One of 8 crystals of space group Imm2 is wanted with a maximum zone-centre phonon frequency without LO shift of 566 cm⁻¹, within 20 cm⁻¹. Candidates are calculated one at a time with MACE-MPA-0+D3(BJ), using MACE.

For every candidate, the mean atomic mass is known in advance and given in the following table.

| candidate | mean atomic mass (u) |
|---|---|
| SnSiO4 | 35 |
| Al2SeS2 | 39 |
| Mg2Zn3O5 | 32 |
| Zn2CdSnO4 | 53 |
| BaSrHf2O6 | 68 |
| Al3BiAs2 | 73 |
| TaNbP2 | 84 |
| Mg3Zn4O7 | 32 |

For crystals of space group Imm2, previous calculations show that those with a higher mean atomic mass usually have a lower maximum zone-centre phonon frequency without LO shift, and the search makes use of this trend. The first candidate is Zn2CdSnO4, and its maximum zone-centre phonon frequency without LO shift comes out at 526 cm⁻¹. Since the value is below the target, the search moves to a crystal with a lower mean atomic mass, namely Al2SeS2 (39 u), which gives 436 cm⁻¹. The result for Al2SeS2 does not follow the rule of thumb and ends up further from the target. Clearly the mean atomic mass is not everything, and the search proceeds. Being too low, the result points towards a lower mean atomic mass, so Mg2Zn3O5 is tried next. Its mean atomic mass is 32 u, and it yields 569 cm⁻¹. This time the result is 569 cm⁻¹, so Mg2Zn3O5 meets the target after three runs.